# Finding the biaxial strain in the (0001) plane that gives ZnSiN2 (R3m) a chosen volume per atom

The question: at which biaxial strain in the (0001) plane does the volume per atom of ZnSiN2 (R3m) reach 10.212 Å³, within 0.020 Å³? Calculations with PET-OMAD-S in UPET 0.3.1 answer it. Runs are available only at -1.6, -0.8, 0, +0.8 and +1.6 %.

We begin at +0.8 %. The result is 10.588 Å³. So far the value is too high. We know that stretching a crystal usually gives it more volume. The search therefore moves to -0.8 %. The result is 10.339 Å³. The last two runs define a straight line. That line hits the target at roughly -1.62 %. The run at -1.6 %, the nearest setting, gives 10.216 Å³. This meets the target within the tolerance. The search took three runs.